At which pressure does the band gap of Ba2ZnMoO6 (Fm-3m) reach 2.24 eV, within 0.01 eV? To answer this, we ran optB88-vdW calculations in CP2K. The structures used here come from an earlier relaxation with PBE. The available runs cover 0, 4, 8, 12 and 16 GPa, and nothing in between or beyond.

At 16 GPa, the first result is 2.16 eV.

At the end of the range, the first run gave a value that is too low. That leaves settings on one side only. Next is 8 GPa, which gives 2.24 eV.

That counts as a match for the target, and the search ends here after two runs.